### Searching among crystals of space group I-4 for a given formation energy

One at a time, 16 crystals of space group I-4 are calculated with PBEsol in VASP 6.6.1 until one has a formation energy of -0.7483 eV/atom, within 0.0500 eV/atom.

Earlier calculations supply the following values of volume per atom:

| candidate | volume per atom (Å³) |
|---|---|
| Y2AlGaN4 | 12.764 |
| Li2BeSnS4 | 19.356 |
| Ga4InSb5 | 29.721 |
| Cd2SnPbP4 | 25.815 |
| AlCdSbS4 | 24.560 |
| HfZnCu2Se4 | 22.411 |
| MgCd4S5 | 24.354 |
| AlGa4P5 | 20.179 |
| AlIn2AsN4 | 14.048 |
| Si5CN8 | 8.931 |
| ZnCu2GeSe4 | 21.465 |
| CdCu2GeTe4 | 28.075 |
| GaInAg2Te4 | 31.393 |
| ZnInCdCuS4 | 21.306 |
| VZnCu2S4 | 17.933 |
| ZrHfGeSnO8 | 10.830 |

For crystals of space group I-4, earlier results link a larger volume per atom to a higher formation energy in most cases, which guides the choice of candidate.

The first result, for HfZnCu2Se4, is -0.5786 eV/atom. This is more than the target, which points toward a smaller volume per atom. ZnInCdCuS4, with 21.306 Å³, gives -0.6084 eV/atom. This is above the target. A candidate with a smaller volume per atom should help, and AlGa4P5 has one, at 20.179 Å³. Its result is -0.4376 eV/atom. AlGa4P5 does not follow the rule of thumb: its result is further from the target. Other factors besides the volume per atom play a part, and the search continues. To bring the result down, we choose VZnCu2S4, whose volume per atom is smaller at 17.933 Å³. The calculation gives -0.5837 eV/atom. By a straight line through the last two points, the target lies at a volume per atom near 15.403 Å³. The closest candidate left, AlIn2AsN4 at 14.048 Å³, yields -0.0771 eV/atom. Moving to AlIn2AsN4 took the result away from the target, so the volume per atom is only a rough guide. The search goes on. Since the value exceeded the target, the next candidate had a smaller volume per atom. This was Si5CN8 (8.931 Å³), which gave -0.7952 eV/atom. This is the crystal that was looked for, and the search ends.